# LuYSi2O7 (C2): setting the lattice parameter a through the choice of pressure

I searched for the pressure that gives LuYSi2O7 (C2) a lattice parameter a of 6.7848 Å, accepting a deviation of 0.0020 Å. All runs used PBEsol with GPAW. Please keep in mind that only 0, 1.5, 3, 4.5 and 6 GPa can be computed. Intermediate settings are not accessible.

At 4.5 GPa, the calculation gives 6.7762 Å. Because pressure usually shortens the lattice parameters, and the current value is too low, the appropriate next step is 3 GPa. The run there gives 6.7857 Å. This meets the target within the tolerance. The search is complete after two runs. For reference, interpolation between the calculated points puts the exact value of 6.7848 Å at roughly 3.14 GPa.